## Finding a crystal with a chosen minimum optical phonon frequency among crystals of three elements

Which of 12 crystals of three elements has a minimum optical phonon frequency of 164.2 cm⁻¹, within 5.0 cm⁻¹? To find out, I calculated the minimum optical phonon frequency with r2SCAN in GPAW 26.7.0 for one candidate after another. The table below lists the volume per atom of each candidate, taken from earlier calculations.

| candidate | volume per atom (Å³) |
|---|---|
| Sc3GeSn (Pm-3m) | 25.0 |
| LiPd2Ge (Heusler) | 13.7 |
| AlGaAu (half-Heusler) | 18.3 |
| MgSiAs2 (P3m1) | 24.1 |
| LiMgSb (half-Heusler) | 21.2 |
| CoSbS (P2_13) | 16.5 |
| Ga2InAs3 (P3m1) | 24.7 |
| NaLi2As (Heusler) | 16.5 |
| Li2GaIr (F-43m) | 13.2 |
| MgAlIr2 (Heusler) | 14.0 |
| AlAuTe2 (I-42d) | 30.0 |
| CdZnS2 (P3m1) | 22.3 |

In my earlier results for crystals of three elements, those with a larger volume per atom mostly have a lower minimum optical phonon frequency. I used this to guide the choice, but only within crystals of three elements.

The first candidate was Ga2InAs3. Its minimum optical phonon frequency came out as 46.9 cm⁻¹.

To bring the value up, I turned to a crystal with a smaller volume per atom. That was Li2GaIr, at 13.2 Å³, which gave 168.8 cm⁻¹.

This crystal is the one I was looking for, so the search ends here.